Finding the thickness of a film with (110) faces that gives CdO (zinc blende) a chosen minimum direct gap

I want to find the thickness of a film with (110) faces at which CdO (zinc blende) has a minimum direct gap of 0.52 eV, within 0.02 eV. For this I use PBEsol in VASP 6.6.1. Keep in mind that the only settings I am able to compute are 5.4, 7.2, 9 and 10.7 Å.

To start, I take 5.4 Å and get 0.78 eV.

My first run used a setting at one end of the range, and the value came out too high. That leaves settings on one side only, so I try 9 Å next, which gives 0.51 eV.

That meets the target 0.52 eV within the tolerance, and I stop.